Target density of Sr2TiO4 (I4/mmm): search over the biaxial strain in the (110) plane

The aim is to find the biaxial strain in the (110) plane at which the density of Sr2TiO4 (I4/mmm) reaches 4.942 g/cm³ within 0.010 g/cm³. Each run uses LAK in VASP. Only the settings -2, -1, 0, +1 and +2 % are available for calculation.

Run 1 is at 0 % and gives 4.876 g/cm³. The last result was too low. The relevant physical fact is that stretching a crystal usually lowers its density. Accordingly, −2 % was chosen next. This run gave 5.009 g/cm³. A linear estimate gives about −1.0 %. The nearest setting that can be used is −1 %. It gives 4.942 g/cm³. The target is met within the tolerance. The search ends with this run.